HgTe (zinc blende): choosing the share of Te replaced by S to reach a given volume per atom

The question here is at which share of Te replaced by S the volume per atom of HgTe (zinc blende) reaches 32.98 Å³, within 0.40 Å³. I answered it with LDA calculations in GPAW 26.7.0. Only a fixed set of settings could be run, namely 0, 25, 50, 75 and 100 %.

The first run, at 75 %, gave 26.68 Å³.

The result lay below the target, and with only one run the direction was unclear. A run at 100 % gave 24.69 Å³.

The last step went the wrong way, so I moved to 25 %, on the other side, which gave 30.93 Å³.

The last two runs, joined by a straight line, point to about 0 %. I therefore calculated at 0 % and obtained 33.19 Å³.

Since this value lies within the tolerance, no further runs were needed, and the search took four runs in total.